Calculations with PBE+D3(BJ) in VASP determine at which biaxial strain in the (001) plane the minimum direct gap of WSe3 (P4/ncc) reaches 0.386 eV, to within 0.007 eV. Calculations are available only at -3, -2, -1 and 0 %.

At 0 %, the first run yields 0.402 eV. Starting from an end of the range gave a value that was too high. All remaining settings lie on one side, and -2 % is next. The result is 0.325 eV. The target sits between the runs at -2 % and 0 %. The run at -1 % in between gives 0.368 eV. The settings -1 % and 0 % are neighbours, and the target of 0.386 eV falls between their results. Neither is within tolerance. The best available is 0 %, with 0.402 eV. Interpolation between the two suggests about -0.5 %.

Each run mentioned above appears in the table below, earliest first.

| strain (%) | minimum direct gap (eV) |
|---|---|
| 0 | 0.402 |
| -2 | 0.325 |
| -1 | 0.368 |